For Rh (fcc), the transverse speed of sound is to reach 3.927 km/s, within 0.010 km/s. The pressure needed for this is found with PBEsol calculations in VASP 6.6.1. Values can be obtained at 0, 5, 10, 15 and 20 GPa, but not in between.

At 0 GPa, the first run gives 3.721 km/s.

The opening run used the extreme setting at one end. Its result was too low. So the search moves inward to 5 GPa. This gives 3.796 km/s.

A linear estimate from the last two runs puts the target near 13.7 GPa. The closest available setting is 15 GPa, which gives 3.930 km/s.

The result is close enough to the target. The search took three runs.

The table that follows summarises the runs. Their order is the order of calculation.

```
pressure (GPa)  transverse speed of sound (km/s)
0                                          3.721
5                                          3.796
15                                         3.930
```